Among 12 crystals of three elements, we searched for one with a band gap of 5.3 eV to within 0.3 eV. Each candidate was calculated in turn with DSH as implemented in VASP. The crystal structures had been relaxed beforehand with a different method, HSE06. The mean atomic mass of each candidate is already known and is listed below.

```
candidate                  mean atomic mass (u)
AlInP2 (P3m1)                             50.94
TlSbF8 (Amm2)                             47.81
Al2TeS2 (I4_1md)                          49.14
SiGeO4 (F-43m)                            27.45
Ba2ZrO4 (I4/mmm)                          61.41
LaAlO3 (cubic perovskite)                 42.78
Ga2TeS2 (I4_1md)                          66.23
SrCaO2 (P-3m1)                            39.92
ZnSnO3 (R3c)                              46.42
VTlF8 (Amm2)                              40.73
InSbF6 (R-3)                              43.82
BaGeF6 (R-3m)                             40.49
```

Earlier results for crystals of three elements show that those with a higher mean atomic mass mostly have a smaller band gap. This trend guides the choice of candidates. For the first candidate, InSbF6, the band gap came out as 6.4 eV. The value was too high. The next candidate, TlSbF8, has a higher mean atomic mass of 47.81 u, and it gave 5.5 eV. It is therefore the crystal that was looked for. The search required two runs.